The goal is a band gap of 3.57 eV for InN (zinc blende), within 0.10 eV. We vary the share of In replaced by Ga and calculate with PBE0 in VASP. All geometries had been optimized with PBE before this work. Calculations are available only at 0, 25, 50, 75 and 100 %.

At 0 %, the result is 1.06 eV.

The search began at an end of the available settings. That result falls short of the target. The next candidate is 25 %, on the only side left. It yields 1.52 eV.

The value moved the right way but not far enough. Going on to 50 % gives 1.94 eV.

The last step went the right way but not far enough. The next run, at 75 %, gives 2.69 eV.

The change was in the right direction but too small. We go further, to 100 %, and obtain 3.52 eV.

This is within the tolerance of the target, so the search stops.

The runs are summarized below in the order performed.

| share replaced (%) | band gap (eV) |
|---|---|
| 0 | 1.06 |
| 25 | 1.52 |
| 50 | 1.94 |
| 75 | 2.69 |
| 100 | 3.52 |